### Selecting from crystals of space group R3 by formation energy

The task is to find, among 9 crystals of space group R3, a crystal whose formation energy is -1.54 eV/atom, to within 0.10 eV/atom. Each candidate is calculated in turn with PBE+D3 in SIESTA. We start from the mean atomic mass, which is known for all candidates. It is listed here:

```
candidate  mean atomic mass (u)
Lu2AlGaO6                    54
MgZnGe2O6                    33
Ge3Sn3As8                    84
MgZnSi2O6                    24
ZnCdP2O6                     34
Zn6TeSeS4                    61
Ge3Sn3N8                     49
MgZnSn2O6                    42
Mg6TeSeS4                    40
```

Among crystals of space group R3, earlier results show a general pattern: where the mean atomic mass is higher, the formation energy is mostly higher as well. This helps guide the search.

1. We begin with MgZnSi2O6. Its formation energy comes out as -2.61 eV/atom.
2. Below the target: a higher mean atomic mass is needed, and Mg6TeSeS4, at 40 u, gives -1.36 eV/atom.
3. This is above the target. A lower mean atomic mass should help. ZnCdP2O6 has a mean atomic mass of 34 u, and its result is -1.53 eV/atom.

This matches the target within the tolerance, so this crystal is the one we were looking for.